Using PET-OMAD-S+D3(BJ) in UPET, we searched for the strain along [100] under uniaxial stress that brings the volume per atom of Mo4Se5S3 (Pm) to 17.859 Å³, with a tolerance of 0.009 Å³. The calculations could only be carried out at -1, -0.5, 0, +0.5 and +1 %, so the answer has to be read from these settings.

We began at +0.5 % and obtained 17.902 Å³. Since stretching a crystal usually gives it more volume, and the value found so far was too high, the search shifted to -0.5 %, where the result was 17.808 Å³. Drawing a straight line through the two most recent results puts the target near +0.04 %. We therefore chose 0 %, which is as close as the settings allow, and found 17.855 Å³. Since this is within the tolerance, the search was complete.

To close this part of the report, the table below sets out each run in the order in which it was made.

| strain (%) | volume per atom (Å³) |
|---|---|
| 0.5 | 17.902 |
| -0.5 | 17.808 |
| 0 | 17.855 |